The aim was a density of 7.43 g/cm³ for LaFeO3 (cubic perovskite), within 0.01 g/cm³, by adjusting the pressure. All runs were PBEsol calculations in the unnamed plane-wave code. The set-up only allows runs at -1, 0, 0.7, 1.5, 3 and 5 GPa, so I can't check any intermediate values.

At 0 GPa, the starting point, the result was 7.30 g/cm³.

So far the value had come out too low. As pressure raises the density, the sensible next step was 1.5 GPa, and that run gave 7.36 g/cm³.

Going by a straight line through the two most recent runs, the target should lie near 3.25 GPa. I used the nearest available setting, 3 GPa, which gave 7.43 g/cm³.

That falls within the tolerance, so no further runs were needed.

All the runs are set out below in chronological order.

```
pressure (GPa)  density (g/cm³)
0                          7.30
1.5                        7.36
3                          7.43
```